# The biaxial strain in the (0001) plane required for a set density in TaNbTe2S2 (P-6m2)

The task is to determine the biaxial strain in the (0001) plane that brings the density of TaNbTe2S2 (P-6m2) to 7.59 g/cm³, allowing a deviation of 0.03 g/cm³. Each run is a PBE+D3(BJ) calculation in GPAW 26.7.0. Consider only -3, -1.5, 0, +1.5 and +3 %, since runs at any other setting are not possible here.

The run at 0 % returns 7.81 g/cm³.

The current result is too high. It is known that stretching a crystal usually lowers its density. The search therefore moves to +1.5 %, which gives 7.65 g/cm³.

Right direction, too small a step. At +3 % the calculation gives 7.49 g/cm³.

No available setting meets the tolerance. The target 7.59 g/cm³ falls between the results for +1.5 % and +3 %, which are adjacent settings. The closest result is 7.65 g/cm³, at +1.5 %. A straight line between the two results gives about +2.1 % for the target.